Worked solution: matching the density of GaInSe2 (P4/mmm) by choice of biaxial strain in the (001) plane

The task is to find the biaxial strain in the (001) plane that brings the density of GaInSe2 (P4/mmm) to 6.019 g/cm³ within 0.010 g/cm³. I use SCAN in VASP for each run. The settings available to me are 0, +1.5, +3 and +4.5 %, and nothing in between.

At 0 % I obtain 6.192 g/cm³. +3 % is the next setting I try, because the value is too high and stretching a crystal usually lowers its density. It yields 6.025 g/cm³. The result lies within the tolerance, and I end the search.